# Pressure as a control parameter for the maximum atomic spin moment of TiPtTe2Se2 (P-3m1)

The target is a maximum atomic spin moment of 0.098 μB for TiPtTe2Se2 (P-3m1), with an accepted deviation of 0.006 μB. The required pressure is found from a series of LDA calculations in GPAW 26.7.0. Relaxed structures from rev-vdW-DF2 served as input for the calculations reported here. Runs are possible at the following settings only: 0, 1, 2, 3 and 4 GPa.

The initial setting is 4 GPa, for which the calculation gives 0.000 μB. Because the first run was placed at the end of the available range and its value was too low, the search is restricted to the settings on one side. The next run uses 3 GPa, and 0.001 μB is obtained. The last step went in the right direction but not far enough, so the next run is made further on, at 2 GPa. It gives 0.060 μB. From a linear estimate based on the last two results, the target is expected near 1.4 GPa. The closest setting that can be used is 1 GPa, where 0.102 μB is obtained. With this result inside the tolerance, the search is complete after four runs.